Screening crystals that contain zinc for a target longitudinal speed of sound

The question is which of 10 crystals that contain zinc reaches a longitudinal speed of sound of 4.51 km/s, within 0.05 km/s. We answer it by calculating one candidate after the other with PBE in VASP.

The following table gives the mean atomic mass of all candidates, known before the search begins.

```
candidate       structure  mean atomic mass (u)
MgZnCd2S4             I-4                    55
Zn5TeC2             P-62m                    60
Zn3SeS2              P3m1                    57
ZnPtSn2             P-3m1                   124
ZnCdTe2            Pmc2_1                   108
MgZn2CdTe2Se2        Cmm2                    85
BaZn2TeC             P3m1                    82
ZnAg3          Cu3Au type                    97
Zn4Se3S             Pm-3m                    66
Zn4TeSeS2           P-4m2                    67
```

To choose the next candidate, we use a trend seen in earlier results for crystals that contain zinc: where the mean atomic mass is higher, the longitudinal speed of sound is mostly lower. First we calculate Zn3SeS2 and find 4.90 km/s. The value lies above the target. Moving to a higher mean atomic mass, we calculate Zn4TeSeS2, whose mean atomic mass is 67 u, and get 4.48 km/s. This value is within the tolerance, so this crystal is the one we wanted.